For W3MoS8 (Imm2), which biaxial strain in the (010) plane brings the effective hole mass to 0.787 mₑ, give or take 0.010 mₑ? We find out by running rev-vdW-DF2 in VASP. Only the settings -3, -2, -1 and 0 % can actually be computed here.

At -2 %, the first result is 0.822 mₑ. That is too high, and one run cannot tell us which way to go, so we try 0 % next. It gives 0.717 mₑ. Going by a straight line through the two latest runs, the target sits at about -1.3 %. We run at -1 % and obtain 0.765 mₑ. Neither -2 % nor -1 % gives a result within the tolerance, although the target of 0.787 mₑ lies between them. Of the two, -1 % comes closest with 0.765 mₑ. Drawing a straight line between the two results, we would reach the target at about -1.4 %.